This search covers 9 crystals that contain aluminium. The target is a maximum zone-centre phonon frequency without LO shift of 340.1 cm⁻¹, within 8.0 cm⁻¹. MACE-MPA-0 calculations in MACE 0.3.16 are run for one candidate at a time.

For every candidate, the mean atomic mass is known in advance. It is listed below.

```
candidate              mean atomic mass (u)
Al2GaBAs4 (Pmm2)                       54.3
TiTaAl4 (Amm2)                         56.1
AlCu (CsCl type)                       45.3
MgZrAl2O6 (R32)                        26.5
HfAl (WC type)                        102.7
Ti3Al8Mo (Amm2)                        38.0
MnAl2Ag (P4/mmm)                       54.2
Al7Co (Pmmm)                           31.0
ZnAlAu (half-Heusler)                  96.4
```

Among crystals that contain aluminium, a higher mean atomic mass mostly goes with a lower maximum zone-centre phonon frequency without LO shift. The search uses this rule to choose the next candidate.

The first candidate is MgZrAl2O6. Its maximum zone-centre phonon frequency without LO shift comes out as 733.0 cm⁻¹. Too high, so we move to a higher mean atomic mass. The candidate is ZnAlAu, at 96.4 u. The calculation yields 218.0 cm⁻¹. This is too low. A crystal with a lower mean atomic mass is next: TiTaAl4, with 56.1 u. It gives 342.9 cm⁻¹. This crystal fulfils the target of 340.1 cm⁻¹. The search is complete.